At which biaxial strain in the (001) plane would the band gap of SrTiGeO5 (P2_1/c) come to 2.96 eV, within 0.01 eV? We answered this with PBEsol runs in VASP. The available runs covered -2.4, -1.2, 0, +1.2 and +2.4 % and no other settings.

A first run at −2.4 % gave 3.01 eV. Because the first run, at an extreme setting, already gave a value that was too high, the search could only move in one direction. 0 % came next and gave 2.91 eV. A straight line through the last two runs reached the target at about −1.2 %. The nearest available setting was −1.2 %, which gave 2.96 eV. It was within the tolerance, so the search stopped there.